Screening crystals that contain tungsten for a chosen mean nearest-neighbour distance

Our goal is to find, among 8 crystals that contain tungsten, a crystal with a mean nearest-neighbour distance of 2.71 Å, to within 0.03 Å. The mean nearest-neighbour distance is calculated with LDA in SIESTA, one candidate at a time.

Here is the mean atomic mass of each candidate, known before the search starts.

| candidate | mean atomic mass (u) |
|---|---|
| IrWO5 (Amm2) | 65 |
| TiTa2W2C5 (C2/m) | 84 |
| W3MoTe4S4 (Pm) | 107 |
| Pt3W (I4/mmm) | 192 |
| WO3 (Cmcm) | 58 |
| WMoS4 (P-6m2) | 68 |
| NbWS4 (P-6m2) | 67 |
| WMoSe2S2 (Cm) | 84 |

Earlier results give a useful rule for crystals that contain tungsten: where the mean atomic mass is higher, the mean nearest-neighbour distance is mostly larger as well. We let this guide the choice.

1. The first candidate is NbWS4, which gives 2.42 Å.
2. With the value below the target, W3MoTe4S4 is tried next for its higher mean atomic mass of 107 u. The result is 2.54 Å.
3. This is below the target. The next crystal is Pt3W, whose mean atomic mass of 192 u is higher. It gives 2.72 Å.

That matches the target of 2.71 Å, and we can stop after three runs.